Using PBE in GPAW, I looked for the biaxial strain in its plane at which the band gap of AlGa5Se6 (single layer) equals 2.09 eV to within 0.03 eV. The settings available to me were limited to -1.5, -0.75, 0, +0.75 and +1.5 %.

My first run, at +1.5 %, gives 1.62 eV. Because I had started at an extreme setting and fallen short, there was only one direction left to go. I moved to 0 % and obtained 1.93 eV. The linear estimate from the last two runs is about -0.77 %. The nearest setting I can use is -0.75 %, which gives 2.10 eV. This is within the tolerance, so the search is over.